### The refractive index across crystals that contain rubidium: finding a match

We search 13 crystals that contain rubidium for a refractive index of 1.68, allowing a deviation of 0.03. The calculations, one candidate at a time, use PBEsol in Quantum ESPRESSO.

Before starting, we gather the band gap of each candidate from earlier calculations in the following table.

| candidate | structure | band gap (eV) |
|---|---|---|
| RbAsF6 | R-3 | 4.952 |
| RbAlF4 | P4/mbm | 7.002 |
| Cs2RbInF6 | Fm-3m | 5.429 |
| CsRbNa2Be2F8 | P3 | 6.273 |
| RbKTe | half-Heusler | 2.021 |
| Rb2SnBr2Cl4 | I4/mmm | 1.831 |
| RbKS3 | Cmc2_1 | 1.270 |
| CsRb3Cl4 | Im-3m | 4.933 |
| Rb3Sb2Cl9 | P321 | 2.251 |
| Rb4HCl3 | P4/mmm | 3.104 |
| Rb4IF3 | Pm-3m | 4.274 |
| CsRb3I4 | Pm-3m | 3.750 |
| RbAu3Se2 | P-3m1 | 1.077 |

Since earlier results for crystals that contain rubidium show that those with a larger band gap mostly have a lower refractive index, we let the band gap guide our choice.

1. The first candidate is Rb2SnBr2Cl4, and the calculation gives 1.78.
2. The result lies above the target. Following the rule of thumb, we pick a crystal whose band gap is larger, namely RbKTe (2.021 eV), and obtain 1.88.
3. The result for RbKTe moved away from the target, against the rule of thumb, so the band gap is not all that counts. We continue the search. Since we are above the target, the next candidate should have a larger band gap. We choose CsRb3I4, whose band gap is 3.750 eV, and get 1.69.

So CsRb3I4 is the crystal we were looking for, with a value of 1.69, found after three runs.